Ionisation energy across films that contain cadmium: a screening study

Among 12 films that contain cadmium, the search is for one with an ionisation energy of 6.70 eV within 0.04 eV, using HSEsol calculations in VASP, one candidate at a time. Relaxation of the crystal structures had been done beforehand with PBE. Each candidate's band gap, known from earlier calculations, appears in the following table.

```
candidate           crystal structure                     film  band gap (eV)
ZnCdTe2(11-20)                   P3m1                    6.8 Å          2.635
Cd2Si2BiAs3(11-20)                  –   8 Å, Bi at the surface          0.684
MgCdSn2O6(0001)                     –  10 Å, Cd at the surface          3.564
CdHgSeS(11-20)                   P3m1                    4.3 Å          2.657
CdS(110)                  zinc blende                   12.4 Å          2.359
HgCdSe2(11-20)                   P3m1                    4.4 Å          2.513
Cd2HgTe2Se(100)                 I-4m2                    9.2 Å          1.527
MgCdSe2(11-20)                   P3m1                    8.6 Å          2.898
CdPdO2(110)                      Pmna                    3.5 Å          1.911
ZnCd2S3(100)                    I-4m2                    8.1 Å          2.720
Cd2TeSe(11-20)                   P3m1                    6.8 Å          2.411
CdSe(110)                 zinc blende                   11.0 Å          2.004
```

Among films that contain cadmium, a larger band gap has mostly gone with a higher ionisation energy in earlier results. The choice of candidates follows this trend. The first candidate is CdHgSeS(11-20), with an ionisation energy of 6.44 eV. This is too low, so a crystal with a larger band gap is next: MgCdSe2(11-20), with 2.898 eV. It gives 6.75 eV. Drawing a straight line through the two latest results gives a band gap of about 2.859 eV. Among the remaining crystals, ZnCd2S3(100) (2.720 eV) is nearest, with a result of 6.67 eV. Its value matches the target of 6.70 eV within the tolerance, so the search ends here.